Task: find the pressure that brings the band gap of GaAlP2 (P-4m2) to 1.395 eV. The result may deviate by 0.005 eV. We compute with PBEsol in ABINIT. We can run the calculation at 0, 1.5, 3 and 4.5 GPa, and at no other setting.

At 4.5 GPa, the first run yields 1.369 eV.

An extreme setting was tried first. The value there is too low. Only one direction is left open. Setting 1.5 GPa is run next. It yields 1.429 eV.

A straight line through the last two runs reaches the target at about 3.2 GPa. The nearest available setting is 3 GPa. It gives 1.398 eV.

This is close enough. The search is complete after three runs.